The aim was a shortest interatomic distance of 2.80 Å for HgTe (zinc blende), within 0.01 Å, by adjusting the pressure. All runs were r2SCAN calculations in the unnamed code. I should mention that I'm limited to -2, -1, 0, 0.9, 2.1, 4.5, 9, 22.5 and 30 GPa, and runs at any other setting aren't possible.

At 0 GPa, the starting point, the result was 2.85 Å. So far the value had come out too high. As pressure usually brings the atoms closer together, the sensible next step was 4.5 GPa, and that run gave 2.76 Å. A straight line through the last two runs reaches the target at about 2.50 GPa. The nearest available setting is 2.1 GPa, which gave 2.80 Å. That falls within the tolerance, so no further runs were needed.